In this search, the setting that changes is the biaxial strain in the (0001) plane, and the goal is a volume per atom of 15.20 Å³ for Al2PN (R3m), within 0.04 Å³. All runs use revPBE in SIESTA. It helps to keep in mind that the calculations cover just -1.5, -0.75, 0, +0.75 and +1.5 %, and nothing beyond these settings.

Starting at +1.5 %, the calculation returns 15.93 Å³. With the current result too high, physics offers a clear hint: stretching a crystal usually gives it more volume. Following that hint, the search moves to 0 %, which gives 15.55 Å³. Drawing a straight line through the two most recent results points to about −1.38 %. We take the closest setting, −1.5 %, and get 15.20 Å³. This is close enough to the target of 15.20 Å³, so the search stops after three runs.